Sought: a crystal, out of 13 crystals that contain arsenic, whose maximum zone-centre phonon frequency without LO shift is within 20.00 cm⁻¹ of 403.11 cm⁻¹. Method: PET-MAD-S 1.6. Program: UPET. One candidate per run. Earlier calculations give the following values of the bulk modulus for the candidates.

| candidate | bulk modulus (GPa) |
|---|---|
| B8Sb3As2P3 (P3m1) | 135.1 |
| Ga2In4Sb3As3 (Cm) | 49.5 |
| In3BiAs3P (Amm2) | 51.6 |
| Al2InAs2P (I-4m2) | 66.8 |
| Ga7As6P (R3) | 64.6 |
| AlInBiAs (Pmm2) | 50.1 |
| Al6Sb3As2P (Pm) | 59.5 |
| Al2BAsP2 (P3m1) | 93.3 |
| Ga4In2As5P (Pm) | 61.4 |
| CsAsTe2 (P4/mbm) | 16.6 |
| CsCd4AsN2 (P4/mmm) | 42.1 |
| Al5As2P3 (R3m) | 74.8 |
| Al2GaIn2As5 (Cm) | 61.7 |

Earlier results for crystals that contain arsenic show that those with a higher bulk modulus mostly have a higher maximum zone-centre phonon frequency without LO shift. This guides the choice of candidates.

First, In3BiAs3P is calculated, giving 273.40 cm⁻¹. Since the result falls short of the target, the search turns to Al2InAs2P, whose bulk modulus is higher, at 66.8 GPa. Its result is 402.04 cm⁻¹. This crystal satisfies the tolerance for the target value 403.11 cm⁻¹, which ends the search after two runs.